For Cd3HgPd3Sn (Pm), the biaxial strain in the (100) plane is varied until the calculated density equals 10.62 g/cm³ within 0.02 g/cm³. All runs use SevenNet-l3i5 in SevenNet. Calculations are available only at the settings -2, -1, 0, +1 and +2 %.

Starting at +1 %, the calculation produces 10.52 g/cm³. The value so far is too low. Since stretching a crystal usually lowers its density, the next run used −1 %, which gave 10.71 g/cm³. The last two results, joined by a straight line, point to about −0.1 %. Since the nearest available setting is 0 %, the next run is made there. It gives 10.62 g/cm³. This is close enough to the target of 10.62 g/cm³, and the search stops.

The following table summarizes every run in the order in which it was performed.

\begin{tabular}{lr}
\hline
strain (\%) & density (g/cm³) \\
\hline
1 & 10.52 \\
-1 & 10.71 \\
0 & 10.62 \\
\hline
\end{tabular}